For AlP (zinc blende), the biaxial strain in the (001) plane is sought at which the minimum direct gap amounts to 4.034 eV, with a tolerance of 0.010 eV. Calculations with HSE06 in PySCF serve to find it. All calculations were performed on structures that had been relaxed with PBEsol beforehand. The settings open to calculation are restricted to -1, -0.5, 0, +0.5 and +1 %.

A first calculation is made at −0.5 %, giving 4.226 eV. This value is too high. Since a single run does not show in which direction to proceed, a second run is made at −1 %. It gives 4.252 eV. The change was in the wrong sense, and the setting is therefore moved to the other side, to +0.5 %, where 4.119 eV is obtained. From a straight line through the two most recent results, the target is expected at about +1.46 %. At +1 %, the closest setting available, 4.040 eV is obtained. With this result the target of 4.034 eV is reached within the tolerance, and the search is ended.